Our task is to find, among 13 crystals that contain selenium, a crystal with a band gap of 1.08 eV, within 0.10 eV. Each candidate is calculated in turn with HSE06@PBE, using GPAW. The geometries entering these calculations come from a prior relaxation with PBE. The table below lists the mean atomic mass of every candidate, which is known in advance.

| candidate | structure | mean atomic mass (u) |
|---|---|---|
| BiSbTe2Se | Pm | 133 |
| Pb4Se3S | Pm-3m | 137 |
| HfSe2 | I-42d | 112 |
| SiSe2 | I-42d | 62 |
| Cd3Se2S | Cc | 88 |
| ZnCdTeSe | Ima2 | 96 |
| Li8Se3O | Pm-3m | 26 |
| HgAl2Se4 | spinel | 81 |
| Cd3Se2S | I-4m2 | 88 |
| Cd3SeS2 | P3m1 | 80 |
| Be4Se3S | P-43m | 38 |
| Cd3Se2S | Cm | 88 |
| TaNbSe5 | Cm | 96 |

Within crystals that contain selenium, earlier results show that a smaller band gap is mostly found together with a higher mean atomic mass, and we let this guide the choice.

For the first candidate, Cd3Se2S (Cm), the band gap comes to 1.38 eV. As the last result is too high, we pick ZnCdTeSe, whose mean atomic mass of 96 u is higher, and find 1.05 eV. This crystal thus meets the target of 1.08 eV within the tolerance, and the search is complete after two runs.